### Finding a target effective electron mass among crystals that contain selenium

Among 9 crystals that contain selenium, one is sought whose effective electron mass lies within 0.01 mₑ of 0.09 mₑ. Candidates are calculated one after the other, using PBEsol+D3(BJ) in SIESTA. Before these calculations, each structure had been relaxed with r2SCAN+D3(BJ). Earlier calculations give the band gap of each candidate. They are listed below.

```
candidate,structure,band gap (eV)
Ga4SeS3,Cm,1.37
Al4TeSe2S,P3m1,0.67
GaInSe2,P-6m2,0.54
In4Se3S,Pm,0.44
Hg3AsSe3SI,P6_3mc,1.40
GaIn3Se2S2,R3m,0.50
Ga7InSe7S,P3m1,0.87
Ga4TeSe2S,P3m1,0.47
AlSe,C2/m,1.19
```

Within crystals that contain selenium, the effective electron mass is mostly larger where the band gap is larger. Earlier results show this trend. It guides which candidate comes next.

Starting with Al4TeSe2S gives 0.47 mₑ. Too high. Ga4TeSe2S is chosen next for its smaller band gap of 0.47 eV. The result is 0.13 mₑ. Linear estimate from the last two results: band gap of about 0.45 eV. Nearest remaining candidate: In4Se3S, at 0.44 eV. Result: 0.09 mₑ. The crystal meets the target. No further candidates are needed.